Finding the pressure that gives Zn2TeS (P3m1) the wanted density

The aim here is to find the pressure at which Zn2TeS (P3m1) has a density of 5.03 g/cm³, within 0.01 g/cm³. The calculations use PBE in GPAW. We only have calculations at 0, 0.5, 1 and 1.5 GPa, so those are the settings to choose from.

The search begins at 0 GPa, with a result of 4.90 g/cm³.

So far the result is too low. We know that pressure raises the density, so the search moves to 1 GPa. That run gives 4.99 g/cm³.

The last two points, joined by a straight line, hit the target at about 1.44 GPa. At 1.5 GPa, the nearest setting on offer, the result is 5.04 g/cm³.

This lands within the tolerance around the target of 5.03 g/cm³, so no further runs are needed.

Below is every run from this entry, sorted by when it was made.

| pressure (GPa) | density (g/cm³) |
|---|---|
| 0 | 4.90 |
| 1 | 4.99 |
| 1.5 | 5.04 |